It is to be found which of 12 crystals of space group P3m1 that contain nitrogen reaches a minimum direct gap of 0.693 eV to within 0.100 eV. For this, PBEsol calculations in ABINIT are run on one candidate at a time. The structures used here had been relaxed beforehand with PBE. Each candidate is listed below with its mean atomic mass, which was known beforehand.

| candidate | mean atomic mass (u) |
|---|---|
| AlGa2In3N6 | 49.58 |
| B3P2N | 18.06 |
| ScAl3N4 | 22.74 |
| Al2Ga3BN6 | 29.83 |
| B2PN | 16.65 |
| Al3InN4 | 31.47 |
| YAl3N4 | 28.23 |
| AlB3N4 | 14.43 |
| AlGaInN3 | 42.26 |
| GaAl3N4 | 25.84 |
| ScGaIn2N4 | 50.04 |
| Al5GaIn2N8 | 34.15 |

Earlier results for crystals of space group P3m1 that contain nitrogen show that those with a higher mean atomic mass mostly have a smaller minimum direct gap. This trend is used to guide the choice of candidates. A first calculation was made for Al3InN4, giving 1.328 eV. That is too high, so the next candidate should have a higher mean atomic mass: Al5GaIn2N8, with a mean atomic mass of 34.15 u. It gives 0.923 eV. The last result lies above the target, which points to a crystal with a higher mean atomic mass. AlGaInN3, at 42.26 u, produces 0.736 eV. With this result, the crystal sought is identified, and the search is stopped.